We want the lattice parameter c of Si4SnC5 (R3m) to come to 39.40 Å, give or take 0.04 Å, by changing the pressure. Each run is a calculation with PBE in the unnamed code. Only the following settings are available for runs: 0, 3, 6, 9 and 12 GPa.

A first calculation at 6 GPa yields 39.04 Å. Our current result is too low. We know that pressure usually shortens the lattice parameters, and this tells us to move to 0 GPa. There the value is 39.42 Å. The value falls within the tolerance, so no further runs are needed. In all, the search took two runs.